# Search over pressure for a target lattice parameter b of H17C20N2ClO4 (P1)

To find the pressure giving H17C20N2ClO4 (P1) a lattice parameter b of 8.779 Å (tolerance 0.020 Å), a series of PET-OMat-S+D3(BJ) calculations was run in UPET 0.3.1. Runs are limited to 0, 1.5, 3 and 4.5 GPa.

The first run, at 0 GPa, gives 9.045 Å. The current result is too high. Since pressure usually shortens the lattice parameters, the next run uses 3 GPa, on the side this indicates. It gives 8.790 Å. The deviation from the target is within the tolerance, which ends the search.